The volume per atom as a search criterion across crystals of space group I-42m that contain oxygen

Target: a volume per atom of 14.45 Å³, within 0.20 Å³. Candidates: 15 crystals of space group I-42m that contain oxygen. Method: rigid-ion Morse in LAMMPS 22 Jul 2025, one candidate per run.

The table lists the mean atomic mass of each candidate, which is already known.

```
candidate	mean atomic mass (u)
SrSc2ZrO6	36.5
Ba6SiGeO10	60.3
SrCaTi2O6	31.9
BaZrAl2O6	37.9
Zr3GeO8	39.5
MgZn3O4	35.6
BaSc2ZrO6	41.4
Zr2GeSnO8	41.8
SrAl2SnO6	35.6
ZrSn3O8	47.9
SrZrAl2O6	32.9
BaTiAl2O6	33.5
BaCaSn2O6	51.1
SrCaSn2O6	46.1
BaSrZr2O6	50.3
```

The choice follows a trend from earlier results for crystals of space group I-42m that contain oxygen: where the mean atomic mass is higher, the volume per atom is mostly larger.

First, Zr3GeO8: the volume per atom is 11.08 Å³. Since this is too low, a crystal with a higher mean atomic mass is taken next: BaSrZr2O6, with a mean atomic mass of 50.3 u, which gives 14.52 Å³. This crystal is the one sought, and the search stops.